The task: find the thickness of a film with (10-10) faces at which AlAs (wurtzite) has an ionisation energy of 5.588 eV, to within 0.008 eV. We compute with r2SCAN in GPAW. Runs are possible at 3.5, 7, 10.5 and 14 Å, and at no other setting.

The first run, at 3.5 Å, gives 5.906 eV. We start at the end of the available settings, and the value comes out too high. The remaining settings all lie on one side, so we take 7 Å next and find 5.663 eV.

Still short of the target, we step further to 10.5 Å, which returns 5.606 eV. The last step went the right way but not far enough, so we go on to 14 Å. It gives 5.587 eV. That is close enough to the target 5.588 eV, and the search ends. It takes four runs in total.

Below, the runs appear in the order in which we perform them.

```
thickness (Å)  ionisation energy (eV)
3.5                             5.906
7                               5.663
10.5                            5.606
14                              5.587
```